The study seeks the pressure at which In2B2AsN3 (Cm) has a change in volume per atom of -5.9 %, within 0.3 %. We run PET-MAD-S 1.6 in UPET 0.3.1 to find it. Runs are available at 2.5, 5, 7.5 and 10 GPa and at no other setting.

At 7.5 GPa, the first calculation yields -5.1 %. The result is too high. One point does not fix the direction, so we test 5 GPa, which yields -3.6 %.

A straight line through the last two runs reaches the target at about 8.8 GPa. The nearest available setting, 10 GPa, gives -6.4 %. No available setting meets the tolerance. The neighbouring settings 7.5 GPa and 10 GPa bracket the target of -5.9 %, yet both miss it. Of the two, 10 GPa comes closest at -6.4 %. Linear interpolation places the target at about 9.0 GPa.